This entry identifies which of 14 phosphorus-doped crystals has a substitution energy of 6.998 eV, within 0.300 eV. It calculates the substitution energy for one candidate at a time with r2SCAN+D3(BJ)-ATM in the unnamed code.

The table below lists the change in volume per atom for each candidate, taken from earlier calculations.

| candidate | crystal structure | defect | change in volume (%) |
|---|---|---|---|
| WMo2Si6 | C222 | P-doped, cell of 36 atoms | 0.1 |
| BaRuO3 | P6_3/mmc | P-doped, cell of 30 atoms | 4.3 |
| Nb3S4 | P6_3/m | P-doped, cell of 28 atoms | 0.1 |
| Mg3Cd3Se5S | P3m1 | P-doped, cell of 48 atoms | -0.6 |
| LaCO | C2/m | P-doped, cell of 24 atoms | 2.5 |
| Mg2ZnCdO4 | P4/mmm | P-doped, cell of 32 atoms | 4.7 |
| BiVO4 | I4_1/amd | P-doped, cell of 36 atoms | 5.2 |
| LiTaO3 | R3c | P-doped, cell of 40 atoms | 4.1 |
| W2SeS3 | P3m1 | P-doped, cell of 24 atoms | -0.9 |
| TaSiC2 | P3m1 | P-doped, cell of 48 atoms | 2.1 |
| Hf4InN3 | P6_3/mmc | P-doped, cell of 48 atoms | 1.9 |
| GeO2 | Pbcn | P-doped, cell of 24 atoms | 10.9 |
| Sb2TeSe2 | R3m | P-doped, cell of 35 atoms | -1.2 |
| TiO2 | Pnma | P-doped, cell of 24 atoms | 5.3 |

Earlier results for phosphorus-doped crystals show that those with a larger change in volume per atom mostly have a higher substitution energy. This guides the choice of candidates. The first candidate is P-doped Hf4InN3. Its substitution energy is 2.696 eV. That is too low, so the next candidate has a larger change in volume per atom: P-doped TiO2, with a change in volume per atom of 5.3 %. It gives 6.935 eV. The search ends here, after two runs, with this crystal as the answer.